Target elastic constant C13 within crystals of space group P4/mmm that contain lead

Target: an elastic constant C13 of 49 GPa within 4 GPa, among 12 crystals of space group P4/mmm that contain lead. Each candidate is calculated in turn with PBEsol in VASP 6.6.1.

Each candidate's formation energy is already known from earlier calculations:

| candidate | formation energy (eV/atom) |
|---|---|
| SrSn2PbO6 | -1.88 |
| SnPb3Te3Se | -0.38 |
| TaAlPb2O6 | -2.31 |
| AlPbS2F | -1.42 |
| Sn2Pb2TeSe2S | -0.42 |
| CaHf2PbO6 | -2.99 |
| Ba2ZrPbO6 | -2.59 |
| SrPbO2 | -1.95 |
| NbGaPb2O6 | -1.95 |
| InCuPb2 | 0.25 |
| HfTiPb2O6 | -2.51 |
| TaPbNO2 | -1.63 |

In earlier results for crystals of space group P4/mmm that contain lead, formation energies and elastic constants C13 mostly move in opposite directions: a higher formation energy usually means a lower elastic constant C13. This guides the choice.

Candidate 1 is SrPbO2, with an elastic constant C13 of 55 GPa. The result is too high, which points to a higher formation energy. The next candidate is therefore SrSn2PbO6, with a formation energy of -1.88 eV/atom, and it gives 90 GPa. Contrary to the rule of thumb, SrSn2PbO6 moved the result away from the target. Something besides formation energy matters here. The search goes on. Since the result is too high, the next candidate has a higher formation energy. Sn2Pb2TeSe2S, with -0.42 eV/atom, gives 10 GPa. The last two results, joined linearly, point to a formation energy of about -1.13 eV/atom. Of those left, AlPbS2F is closest (-1.42 eV/atom). Result 46 GPa. Match found after four runs: this crystal meets 49 GPa within tolerance.